The question was which of 11 crystals of space group Pm-3m had a density of states near the Fermi level of 0.529 states/eV per atom, within 0.020 states/eV per atom. The density of states near the Fermi level was calculated for one candidate at a time with r2SCAN+D3(BJ) in GPAW. Values of volume per atom from earlier calculations were available for all candidates and are given below.

```
candidate  volume per atom (Å³)
LaB6                       10.1
Sb                         28.8
As                         19.4
Sn                         28.0
Se                         21.8
In                         27.2
Si                         15.9
Sr3MgO                     29.5
Ba3MgO                     34.9
P                          14.2
Te                         31.5
```

The search was guided by a trend seen earlier for crystals of space group Pm-3m: where the volume per atom was larger, the density of states near the Fermi level was mostly higher as well.

The search began with Sb, which gave 0.442 states/eV per atom. The result was too low, so a crystal with a larger volume per atom was taken next: Te, whose volume per atom is 31.5 Å³. It gave 0.547 states/eV per atom. This was the crystal sought, and the search ended after two runs.